GPAW calculations with PBEsol guide the search. The target is a mean nearest-neighbour distance of 2.380 Å for Si (diamond), within 0.002 Å. We vary the biaxial strain in the (001) plane. Our data set gives results at -1.2, 0, +1.2 and +2.4 % only.

We start at 0 %. The result is 2.356 Å. Physics points the way here: stretching a crystal usually moves its atoms apart. With the value too low, we pick +1.2 %. The result is 2.367 Å. The last two runs give a linear estimate of about +2.6 %. We choose +2.4 %, the closest setting, and find 2.379 Å. This lies within the tolerance of the target, so the search ends.